Target: an elastic constant C12 of 59 GPa for Li2CN2 (I4/mmm), to within 2 GPa. Variable: pressure. Calculations: PBEsol, Quantum ESPRESSO 7.5. Calculations are available only at 0, 3, 6 and 9 GPa.

An initial calculation at 0 GPa gives 32 GPa. Run 1 was placed at a boundary setting and returned a value below the target. All remaining candidates lie on one side of it. The next run, at 3 GPa, returned 45 GPa. By a linear estimate from the two latest runs, the target lies at about 6.2 GPa. The run is made at 6 GPa, the nearest possible setting, and gives 58 GPa. The deviation from the target 59 GPa is within the tolerance, so the search stops here.

The following table lists all runs, ordered by time of execution.

| pressure (GPa) | C12 (GPa) |
|---|---|
| 0 | 32 |
| 3 | 45 |
| 6 | 58 |